**Finding a crystal with a set band gap among crystals that contain bismuth**

We searched 11 crystals that contain bismuth for a band gap of 1.09 eV within 0.04 eV, running PBEsol+D3 in GPAW on one candidate at a time. Structural relaxation had been done separately, with PBE. Below is the mean atomic mass of each candidate, which was known before the search.

| candidate | structure | mean atomic mass (u) |
|---|---|---|
| LiBiO3 | R-3c | 52.78 |
| NaBiO2 | C2/c | 65.99 |
| Zn2PbBi | Pm | 136.73 |
| Mg3Cu3Bi4 | P-43m | 109.95 |
| Na2BiSbO4 | C2 | 55.09 |
| Ag3Bi2SbS6 | P-3m1 | 87.97 |
| CaMg2Bi2 | P-3m1 | 101.33 |
| LuAl2BiO6 | R3 | 53.39 |
| InCu6Bi | Pmm2 | 88.13 |
| Al2In2BiSbAs2 | Pmm2 | 95.52 |
| BiSb | P2/m | 165.37 |

Among crystals that contain bismuth, earlier results had shown that the band gap was mostly smaller where the mean atomic mass was higher. We used this to pick candidates.

We started with LuAl2BiO6, which gave 2.90 eV.

To bring the value down, we picked Zn2PbBi, with a higher mean atomic mass of 136.73 u, and obtained 0.00 eV.

The linear estimate pointed to a mean atomic mass of about 105.41 u. Among the remaining candidates, CaMg2Bi2 was nearest with 101.33 u, and it gave 0.37 eV.

To bring the value up, we picked NaBiO2, with a lower mean atomic mass of 65.99 u, and obtained 1.11 eV.

This was the crystal the search had been looking for, found after four runs.